**Setting share of N replaced by O so that TaNb2N3 (P-6m2) has the wanted distance to the site's neighbours**

Search over share of N replaced by O for TaNb2N3 (P-6m2): the distance to the site's neighbours should come to 2.216 Å within 0.003 Å. Calculations: PET-OMAD-S, UPET. The available settings are 0, 3.7, 8.33 and 16.67 %, and no runs can be made at other values.

Starting at 8.33 %, the result is 2.240 Å. Too high. One run does not show which way to go, so a second run is made at 16.67 %: 2.271 Å. The last step moved away from the target, so 3.7 %, on the other side, is next. It gives 2.238 Å. The last step moved toward the target but fell short, so 0 % is next. It gives 2.214 Å. This meets the target within the tolerance, and no further runs are needed.